## Selection by electron affinity from films with (10-10) faces

Candidates are taken from 10 films with (10-10) faces and calculated one by one with GPAW 26.7.0 at the HSE06@PBE level, until one has an electron affinity within 0.10 eV of 3.55 eV. Before the property calculations, each structure was relaxed with PBE.

The band gap of each candidate is known from earlier calculations:

| candidate | crystal structure | film | band gap (eV) |
|---|---|---|---|
| Zn2SeS(10-10) | P6_3mc | 6.8 Å | 2.8 |
| InP(10-10) | wurtzite | 7.3 Å | 1.7 |
| AlAs(10-10) | wurtzite | 3.5 Å | 3.1 |
| AlGa5N6(10-10) | P31m | 14.4 Å | 3.2 |
| NaS(10-10) | P-62m | 4.4 Å | 2.3 |
| AlIn5N6(10-10) | P31m | 10.5 Å | 1.3 |
| Zn3CdO4(10-10) | – | 11 Å, Cd at the surface | 2.0 |
| NbGaC2(10-10) | P6_3mc | 5.9 Å | 0.6 |
| BN(10-10) | wurtzite | 8.9 Å | 5.2 |
| CdS(10-10) | wurtzite | 14.6 Å | 2.2 |

For films with (10-10) faces, earlier results indicate that the electron affinity is mostly smaller where the band gap is larger. Candidates are selected accordingly. CdS(10-10) is calculated first. Result: 4.41 eV. Above target. A candidate with a larger band gap is taken: AlGa5N6(10-10), band gap = 3.2 eV, giving 3.59 eV. Search complete: this crystal meets 3.55 eV.